**GeSnO4 (Cmmm): the share of Ge replaced by Si required for a given lattice parameter c**

What share of Ge replaced by Si brings the lattice parameter c of GeSnO4 (Cmmm) to 3.02 Å, within 0.01 Å? This was settled by calculations with r2SCAN+rVV10, using the unnamed code. No runs can be made at settings other than 0, 25, 50, 75 and 100 %.

At 75 %, the first run gave 2.97 Å. Too low a value was obtained, and one run does not show which way to go. A second run at 50 % gave 2.99 Å.

Going further in the same direction, a run at 25 % was made, giving 3.02 Å. With this result the target of 3.02 Å is reached within the tolerance, and the search was ended after three runs.